### How a crystal with a target band gap is picked out from crystals that contain phosphorus

The question is which of 8 crystals that contain phosphorus has a band gap of 1.484 eV, within 0.070 eV. It is answered by calculating the band gap of the candidates one by one, with PBE0 in VASP 6.6.1. The crystal structures used here had been relaxed beforehand with a different method, PBE.

The following table lists the mean atomic mass of each candidate, which is already known.

| candidate | mean atomic mass (u) |
|---|---|
| Ga3AsP2 (I-4m2) | 58 |
| In2PN (P3m1) | 69 |
| In6Sb3As2P (P31m) | 103 |
| Al2SbP (Cm) | 52 |
| AlIn3Sb2P2 (Cm) | 85 |
| Ga3As2P (I-4m2) | 65 |
| AlInSbP (R3m) | 74 |
| GaInP2 (Cm) | 62 |

Among crystals that contain phosphorus, a higher mean atomic mass has mostly been found together with a smaller band gap in earlier results. The search is guided by this rule.

First, GaInP2 is calculated, and a value of 2.333 eV is found. A higher mean atomic mass should bring the value down, so AlIn3Sb2P2 is chosen, with 85 u. Its result is 1.451 eV. AlIn3Sb2P2 meets the target with 1.451 eV, after two runs.